The question was which of 13 films with (110) faces that contain selenium has an ionisation energy of 5.42 eV, within 0.06 eV. We calculated the ionisation energy for one candidate at a time with r2SCAN in GPAW.

Earlier calculations had given the band gap for every candidate, as shown in the following table.

```
candidate          crystal structure    film  band gap (eV)
Ga2SeS(110)                   Pmn2_1  10.4 Å           1.77
CdSe(110)                zinc blende   4.3 Å           2.25
Cd3TeSe2(110)                 Cmc2_1   4.3 Å           2.55
CsYHgSe3(110)                   Cmcm   8.1 Å           2.61
Pb2SeS(110)                   P4/mmm  12.0 Å           1.50
GaCuSe2(110)                   I-42d   5.9 Å           0.90
TlCuSe2(110)                   I-42d   8.3 Å           0.28
Pb2TeSe(110)                    P4mm   9.5 Å           0.83
ZnCu2GeSe2S2(110)             Pmn2_1  10.0 Å           1.27
SrSe(110)                  rock salt   6.6 Å           1.56
PbSe(110)                  rock salt  11.0 Å           0.27
InAgSe2(110)                   I-42d   4.3 Å           2.23
GaAgSe2(110)                   I-42d   8.4 Å           1.79
```

Earlier results for films with (110) faces that contain selenium showed that those with a larger band gap mostly have a higher ionisation energy. This guided the choice of candidates.

1. We started with SrSe(110), which gave 3.91 eV.
2. Too low. The next candidate, CsYHgSe3(110), had a larger band gap of 2.61 eV and came out at 5.39 eV.

The result was within the tolerance, and the search ended with this crystal.